### Finding the biaxial strain in the (0001) plane that gives Mo2Se3S (P3m1) the wanted maximum zone-centre phonon frequency without LO shift

The task here is to find the biaxial strain in the (0001) plane at which Mo2Se3S (P3m1) has a maximum zone-centre phonon frequency without LO shift of 446.4 cm⁻¹, allowing 1.0 cm⁻¹ either way. The calculations use r2SCAN+D3(BJ) in VASP. The settings at which I am able to carry out runs are -3, -1.5, 0, +1.5 and +3 %.

A run at 0 % comes first, and it yields 439.1 cm⁻¹. The value is too low. With only one run I cannot tell in which direction to move, so I try +1.5 % next and obtain 431.9 cm⁻¹. Fitting a straight line through the two latest runs, I estimate -1.5 %. At -1.5 %, the closest setting available, the value is 445.7 cm⁻¹. At -1.5 % the value is 445.7 cm⁻¹, which meets the target of 446.4 cm⁻¹. This took three runs.